## A target formation energy for Co3Ni3Sn4S4 (Cm): search over the share of S replaced by Te

The task is set for Co3Ni3Sn4S4 (Cm). At which share of S replaced by Te does its formation energy come to −0.17 eV/atom, within 0.01 eV/atom? Calculations with PBEsol in VASP 6.6.1 are used to answer this. Calculations can be carried out at 0, 25, 50 and 75 %, and at no other settings.

The starting point is 0 %. There, −0.45 eV/atom is found. Too low a value was returned by the first run. That run had been made at an extreme setting. For this reason the remaining candidates all lie on one side, and 50 % is taken next. The result is −0.26 eV/atom. The last two runs are joined by a straight line. It meets the target at about 74 %. At 75 %, the nearest setting, −0.17 eV/atom is found. With this, the tolerance is met after three runs. No further runs are made.